Here the target is a volume per atom of 11.200 Å³ for TaNb5C3N3 (Cm), within 0.006 Å³, and the quantity we vary is the strain along [100] under uniaxial stress. Calculations are done with SevenNet-0 in SevenNet. Keep in mind that calculations are available only at -3, -2, -1 and 0 %, so the answer has to be one of these settings.

The calculation at 0 % comes out at 11.213 Å³. So far the result is too high. Recall that stretching a crystal usually gives it more volume. Following that, we try -1 % next and obtain 11.183 Å³. Neither -1 % nor 0 % gives a result within the tolerance, although the target of 11.200 Å³ lies between them and they are adjacent settings. The closest result is the one for 0 %, namely 11.213 Å³. A straight-line estimate between the two places the target at about -0.4 %.